The work function of Ga (Cmce) as a function of thickness of a film with (010) faces

This section reports on a search for the thickness of a film with (010) faces at which Ga (Cmce) attains a work function of 4.502 eV, with a tolerance of 0.020 eV. All runs use PBE in GPAW. Runs are possible at 3.9, 7.7, 11.6 and 15.5 Å and at no other settings.

The initial run was made at 11.6 Å and produced 4.358 eV. The value falls short of the target, but from one run it cannot be told which way to go. A second calculation at 7.7 Å was carried out for this reason and yielded 4.265 eV.

The last step went in the wrong direction, so the next run was made on the other side, at 15.5 Å. It gave 4.497 eV. This lies within the tolerance of the target, and the search is concluded after three runs.